Sought is the pressure at which LiMg (CsCl type) has a lattice parameter a of 3.44 Å, within 0.01 Å. Calculations with r2SCAN in GPAW 26.7.0 are used. Runs are restricted to 0, 1.5, 3 and 6 GPa, and no other settings can be used.

At 6 GPa, a value of 3.25 Å is obtained. It is known that pressure usually shortens the lattice parameters. With the current value too low, 1.5 GPa was therefore chosen next, and 3.38 Å was obtained.

The linear estimate based on the last two runs is −0.6 GPa. Taking the nearest available setting, 0 GPa, yields 3.44 Å. Since the target is reached within the tolerance, the search is complete.

For reference, the runs are tabulated below in the order of execution.

| pressure (GPa) | a (Å) |
|---|---|
| 6 | 3.25 |
| 1.5 | 3.38 |
| 0 | 3.44 |